We run the unnamed code with r2SCAN+rVV10 at several values of the strain along [001] under uniaxial stress until the volume per atom of WMoTeSe3 (Cm) lies within 0.020 Å³ of 21.834 Å³. Runs are possible only at -1, 0, +1 and +2 %, and the search therefore stays within this set.

We start at 0 % and obtain 21.957 Å³.

The current value is too high. Since stretching a crystal usually gives it more volume, the search moves to -1 %, which gives 21.838 Å³. This lies within the tolerance, and the search ends after two runs.